# Which of the crystals of four elements has the wanted formation energy

Which of 14 crystals of four elements has a formation energy of -0.42 eV/atom, within 0.08 eV/atom? We calculate the formation energy for one candidate at a time with r2SCAN in VASP.

The following table gives the mean nearest-neighbour distance of the candidates, taken from earlier calculations.

```
candidate,structure,mean nearest-neighbour distance (Å)
CaFeClO2,C2/m,2.1655
Zn2SnTe2Se,P-3m1,2.8537
W2SiGeO8,I-4,1.8315
Ta2Nb3C2N3,Amm2,2.2300
Sc2Ga3InN6,P-3m1,2.1778
Mg2CrMoN4,P-3m1,2.0802
Mg2Cd2Te3Se,Fmm2,2.6899
Sr2HfTiO6,P4/mmm,2.1380
Hf2Ru3MoSi3,Amm2,2.5205
Ge6Te2Se3S,C2/m,2.7628
HfTaZnPt,P4mm,2.8066
CaFeAsF,P4/nmm,2.3180
ZrHfTi2N4,I-4m2,2.1831
TiFeBi2O6,R-3,2.0707
```

The search is guided by earlier results for crystals of four elements: where the mean nearest-neighbour distance is larger, the formation energy is mostly higher too. Starting with W2SiGeO8, we get -1.93 eV/atom. The value is too low. CaFeAsF, with a larger mean nearest-neighbour distance of 2.3180 Å, comes next and gives -1.87 eV/atom. We need a higher value and therefore a larger mean nearest-neighbour distance. The next candidate, HfTaZnPt (2.8066 Å), yields -0.37 eV/atom. The result matches the target of -0.42 eV/atom, so this is the crystal sought. The search ends after three runs.